Calculations with PBEsol in Quantum ESPRESSO were used to find the share of Si replaced by Hf at which the density of SiO2 (rutile) is 5.935 g/cm³, within 0.300 g/cm³. Only 0, 25, 50, 75 and 100 % can be run, and nothing in between.

Starting at 50 % gives 7.353 g/cm³. The value is above target. To find the direction, a second run at 100 % gives 9.346 g/cm³. The last two runs, joined by a straight line, reach the target at roughly 14 %. At 25 %, the nearest possible setting, the result is 5.966 g/cm³. That is close enough to 5.935 g/cm³ to be within the tolerance, so no further runs are needed.